Using PBEsol in the unnamed code, I searched for the share of Ni replaced by Pt at which Hf2CoNi3Si4 (Cm) has a lattice parameter a of 10.5811 Å, to within 0.0400 Å. The available runs cover 0, 33.3, 66.7 and 100 % and nothing in between.

At 33.3 % the result is 10.5041 Å. The value is too low. With a single run I cannot tell the direction, so I make a second run at 0 %, which gives 10.2898 Å.

That moved away from the target. I switch to 100 %, on the other side, and get 10.8386 Å. By a linear estimate from the last two runs, the target lies near 53 %. I run the closest available setting, 66.7 %, and get 10.7176 Å. This search has no successful setting. Between the neighbouring settings 33.3 % and 66.7 % the result passes the target of 10.5811 Å, but neither run lands within the tolerance. I record 33.3 %, at 10.5041 Å, as the closest. A straight line between the two results crosses the target at about 45 %.